Searching among crystals that contain zirconium for a chosen effective electron mass

The task is to find, among 10 crystals that contain zirconium, one whose effective electron mass equals 0.771 mₑ to within 0.040 mₑ. Candidates are calculated one after another with PBE+U, using SIESTA 5.4.2. The geometries were not optimised in these calculations but taken from an earlier relaxation with r2SCAN.

The table below lists the candidates together with their minimum direct gap, as obtained in earlier calculations.

| candidate | minimum direct gap (eV) |
|---|---|
| Ba3ZrTi2O9 (Amm2) | 3.3 |
| ZrHf3O8 (Immm) | 3.7 |
| KScZr2O6 (Amm2) | 3.6 |
| SrZrAl2O6 (P4/mmm) | 2.3 |
| PbZrO3 (cubic perovskite) | 2.4 |
| KScZr2O6 (Pmm2) | 3.9 |
| ZrTiPb2O6 (Fm-3m) | 2.5 |
| ZrSn2Pb3O9 (Cmmm) | 2.7 |
| SrZrAl2O6 (I-42m) | 2.8 |
| Sr3ZrTi2O9 (Cmmm) | 2.8 |

For crystals that contain zirconium, earlier work suggests a general tendency: where the minimum direct gap is larger, the effective electron mass is mostly larger as well. The search makes use of this.

Calculated first, SrZrAl2O6 (P4/mmm) has an effective electron mass of 0.604 mₑ. The last result lies below the target, which points to a crystal with a larger minimum direct gap. ZrTiPb2O6, at 2.5 eV, produces 0.270 mₑ. Contrary to expectation, ZrTiPb2O6 lies further from the target. The minimum direct gap alone does not decide the outcome, and the search goes on. With the value below the target, Ba3ZrTi2O9 is chosen for its larger minimum direct gap of 3.3 eV. Its result is 0.756 mₑ. The result identifies this crystal as the one sought, which concludes the search.